We want a crystal among 8 crystals of space group Cmcm whose bulk modulus is 42.0 GPa to within 4.0 GPa. Each candidate is calculated separately with r2SCAN+rVV10 in the unnamed plane-wave code. The mean nearest-neighbour distance of every candidate is known from earlier calculations and listed below.

| candidate | mean nearest-neighbour distance (Å) |
|---|---|
| WSe3 | 2.3824 |
| ZrTe5 | 2.8839 |
| PbGeO3 | 2.0318 |
| Si | 2.3384 |
| SiPbO3 | 1.9430 |
| HfTe5 | 2.8786 |
| MoSe3 | 2.3867 |
| SnPbO3 | 2.1566 |

Among crystals of space group Cmcm, a larger mean nearest-neighbour distance has mostly gone with a lower bulk modulus in earlier results, and the search uses this.

The search starts with SnPbO3, which yields 105.7 GPa. This is too high, so the next candidate has a larger mean nearest-neighbour distance: ZrTe5, at 2.8839 Å. It gives 24.6 GPa. The result lies below the target. A crystal with a smaller mean nearest-neighbour distance comes next, HfTe5 (2.8786 Å), and gives 25.1 GPa. To raise the value, the next choice has a smaller mean nearest-neighbour distance: MoSe3, with 2.3867 Å, giving 39.6 GPa. The result meets the target, so this crystal ends the search.